The task is to find, among 13 crystals of space group I4/m, a crystal whose density of states near the Fermi level is 0.504 states/eV per atom, with a tolerance of 0.010 states/eV per atom. Each candidate is calculated in turn using r2SCAN+rVV10 in VASP 6.6.1. The geometries were not relaxed with the method used here but beforehand with r2SCAN.

The candidates, with their known mean atomic mass, are listed in the following table.

| candidate | mean atomic mass (u) |
|---|---|
| Nb5Te4 | 108.3 |
| Sr2HfTaO6 | 63.1 |
| Sr2TiRuO6 | 42.0 |
| Cd4HgO5 | 73.0 |
| Sr2CuWO6 | 51.9 |
| Sr2NbSnO6 | 48.3 |
| Sr2ZrRuO6 | 46.4 |
| Nb5S4 | 65.9 |
| NbSnPb2O6 | 72.2 |
| Nb5Se4 | 86.7 |
| TiAu4 | 167.1 |
| Sr2HfRuO6 | 55.1 |
| Sr2NbRuO6 | 46.5 |

For crystals of space group I4/m, previous results indicate that the density of states near the Fermi level is mostly higher where the mean atomic mass is higher. The search makes use of this when choosing the next crystal.

The first candidate is Sr2HfTaO6, whose density of states near the Fermi level comes out as 0.219 states/eV per atom. The result is below the target. We therefore move to a higher mean atomic mass and take Nb5Te4 (108.3 u), which gives 0.577 states/eV per atom. The last two results, taken on a straight line, point to a mean atomic mass of about 99.1 u. We therefore take Nb5Se4, whose mean atomic mass of 86.7 u is nearest, and obtain 0.512 states/eV per atom. This crystal meets the requirement, and the search is complete.